We sought to identify which of 13 crystals that contain sulfur has a band gap of 3.9 eV, to within 0.1 eV, by calculating the band gap of one candidate at a time with r2SCAN in VASP 6.6.1.

The formation energy of each candidate, as obtained in earlier calculations, appears in the table below.

| candidate | formation energy (eV/atom) |
|---|---|
| Li2ZnSnS4 (Pc) | -1.070 |
| Mg3Te2S (C2/m) | -1.138 |
| SnAsPS6 (R3) | -0.073 |
| GeBi2S4 (I-4m2) | -0.236 |
| TiSn3Se2S6 (C2) | -0.671 |
| Hf2Si2SO7 (Cm) | -3.085 |
| Sn4Se5S3 (P1) | -0.407 |
| GaAuS2 (R-3m) | -0.504 |
| LuScAl2S6 (P2_1/c) | -1.597 |
| ZnAg2SnS4 (Ama2) | -0.471 |
| Al2TeS2 (I4_1md) | -1.045 |
| GaAuTeS (Fmmm) | 0.149 |
| Li5PS4Cl2 (Amm2) | -1.421 |

The selection relied on a trend seen in earlier results for crystals that contain sulfur, in which a higher formation energy usually accompanies a smaller band gap.

The first candidate, TiSn3Se2S6, gave a band gap of 0.5 eV. To raise the value, a candidate with a lower formation energy was selected. LuScAl2S6, with -1.597 eV/atom, gave 1.2 eV. Since the value was too low, Hf2Si2SO7 was calculated next, its formation energy of -3.085 eV/atom being lower. The result was 3.9 eV. This crystal thus satisfies the target of 3.9 eV and concludes the search.